Which of 11 crystals that contain magnesium has a density of 2.1 g/cm³, within 0.1 g/cm³? The density is calculated for one candidate at a time, with PET-MAD-S 1.6 in UPET 0.3.1.

The table below lists the mean atomic mass of each candidate, which is already known.

```
candidate           mean atomic mass (u)
Mg2Cu5 (I4/mmm)                       52
Mg4ZnS5 (C2/m)                        32
Mg3Cd4Te6Se (R3m)                     98
MgAlAg2 (Heusler)                     67
MgTe (P6_422)                         76
MgZn2O3 (Imm2)                        34
Mg2Hg3Te4S (Cm)                      119
CsKMg2F6 (Fm-3m)                      33
MgO (CsCl type)                       20
MgSnTeSe (P3m1)                       87
Mg3Sc (Cu3Au type)                    29
```

Among crystals that contain magnesium, a higher mean atomic mass mostly goes with a higher density, according to earlier results. The search uses this to choose the next candidate.

First in line is Mg2Hg3Te4S, with a calculated value of 6.1 g/cm³. This is too high, so a crystal with a lower mean atomic mass is tried next: Mg3Sc, whose mean atomic mass is 29 u. It gives 2.1 g/cm³. That matches the target of 2.1 g/cm³, so this is the crystal that was sought.